At what biaxial strain in the (001) plane does the band gap of ZrHfO4 (P-4m2) come to 4.07 eV, within 0.01 eV? I answered this with PBE calculations in CP2K. For this part of the report, the only settings that could be modelled were 0, +0.5, +1 and +1.5 %.

The first run, at 0 %, gives 4.26 eV. The first run used the setting at one end of the available range, and the value it gave was too high. This meant that only the settings on one side of it were left to try, so the next run used +1 %, which gave 4.07 eV. Since this is within the tolerance, the search stopped at this point, having taken two runs.